Selection of a crystal from crystals that contain titanium by its formation energy

Among 11 crystals that contain titanium, a crystal with a formation energy of -0.16 eV/atom, within 0.03 eV/atom, is sought. Calculations with LDA in SIESTA are carried out for one candidate after another. Earlier calculations provide the mean nearest-neighbour distance of every candidate. The values are shown below.

| candidate | structure | mean nearest-neighbour distance (Å) |
|---|---|---|
| TiTaSiC | R3m | 2.2573 |
| Ti2In | P6_3/mmc | 2.7217 |
| TiTaSi2 | P-6m2 | 2.6316 |
| Ti2TeSe2S | P3m1 | 2.5366 |
| TiVCN | R3m | 2.0604 |
| Ti2Mo2CN | I-4m2 | 2.0117 |
| TiZn3 | Cu3Au type | 2.6735 |
| ZrTiSn2Te8 | P2/m | 2.8277 |
| TiSnS4 | P3m1 | 2.4877 |
| TiAlMoC | P-3m1 | 2.2516 |
| TiNbMo2 | C2/m | 2.6856 |

Among crystals that contain titanium, a larger mean nearest-neighbour distance has mostly been found together with a higher formation energy in earlier results, and the selection was guided accordingly.

First, TiZn3 is calculated, giving a formation energy of -0.22 eV/atom. A crystal with a larger mean nearest-neighbour distance is required, as the last value is too low. Ti2In, whose mean nearest-neighbour distance is 2.7217 Å, yields -0.17 eV/atom. The target of -0.16 eV/atom is matched within the tolerance by this crystal, and the search was closed after two runs.